### Finding the biaxial strain in the (010) plane that gives Al2GaInO6 (Cm) a chosen volume per atom

This section determines the biaxial strain in the (010) plane that brings the volume per atom of Al2GaInO6 (Cm) to 10.77 Å³ within 0.02 Å³. The calculations use PBEsol in the unnamed code. The calculations cover only the settings -3, -2, -1 and 0 %.

We start the search at 0 %, which gives 10.93 Å³.

The value so far is too high. Since stretching a crystal usually gives it more volume, the next run moves to -2 %, which gives 10.64 Å³.

Drawing a straight line through the last two results, we expect the target at about -1.1 %. The nearest setting we can use is -1 %, which yields 10.78 Å³.

This meets the target 10.77 Å³ within the tolerance and ends the search after three runs.